## A worked example: biaxial strain in the (001) plane and the in-plane stress of FeCo3 (C2/m)

The task is to find the biaxial strain in the (001) plane at which FeCo3 (C2/m) has an in-plane stress of -6.86 GPa. A result within 1.00 GPa counts. We use PBEsol in VASP. The answer must come from the settings we can actually run. Those are -2.4, -1.2, +1.2 and +2.4 %, and only those.

We start at -1.2 %. The result is -4.34 GPa. Physics tells us that more stretching needs more tensile stress. The value is too high, so we step to -2.4 %. The result is -9.13 GPa. Neither -2.4 % nor -1.2 % works. They are neighbouring settings, and the target of -6.86 GPa lies between their results, but outside the tolerance of each. The best we can offer is -2.4 %, with -9.13 GPa. A straight line between the two points crosses the target at about -1.8 %.